## Finding the share of Zr replaced by Hf that gives Zr3Ti5N4 (Amm2) a chosen lattice parameter c

We want to find the share of Zr replaced by Hf at which the lattice parameter c of Zr3Ti5N4 (Amm2) comes to 7.5036 Å, to within 0.0040 Å, and use PET-OMat-S calculations in UPET for this purpose. We cannot choose the setting freely, because runs are possible only at 0, 33.3, 66.7 and 100 %.

The first run, at 0 %, gives 7.5616 Å. Since the first run, made at the end of the range, gave a value that was too high, every setting that could lower it lies on the same side. We take 66.7 % next and find 7.5034 Å. This agrees with the target within the tolerance, which concludes the search.